## Screening single layers that contain sulfur by electron affinity

Which of 14 single layers that contain sulfur has an electron affinity of 5.085 eV, within 0.070 eV? The electron affinity is calculated for one candidate at a time, with rVV10 in the unnamed code.

Earlier calculations give the band gap of each candidate. The table lists them.

```
candidate   band gap (eV)
W2MoS6              1.692
InSbS               1.592
GeS                 1.751
Pt2Sn3S10           1.525
CrSBr               0.605
Sn3Se3S             0.276
MoSeS               1.504
Nb2Sn3S10           0.363
ZrHf2Se4S2          0.743
Sb4Se3S3            0.798
PdS2                1.176
HfSn3S8             0.847
Zr2Hf3SeS9          1.034
ZrS3                1.201
```

A rule from earlier results applies to single layers that contain sulfur. Those with a larger band gap mostly have a smaller electron affinity. So the band gap guides the choice.

First up: PdS2, with an electron affinity of 4.540 eV. The value is below the target. Next is Sb4Se3S3, with a smaller band gap of 0.798 eV. It gives 4.513 eV. The result for Sb4Se3S3 moved away from the target. The rule of thumb failed here. Band gap is not all that counts. The search goes on. To raise the result, the next candidate needed a smaller band gap. Nb2Sn3S10, with 0.363 eV, gave 5.729 eV. Draw a straight line through the last two results. It reaches the target near a band gap of 0.593 eV. The closest remaining candidate is CrSBr (0.605 eV), which gives 5.421 eV. The value is above the target. Next is ZrHf2Se4S2, with a larger band gap of 0.743 eV. It gives 5.127 eV. It meets the tolerance. This crystal is the answer, found after five runs.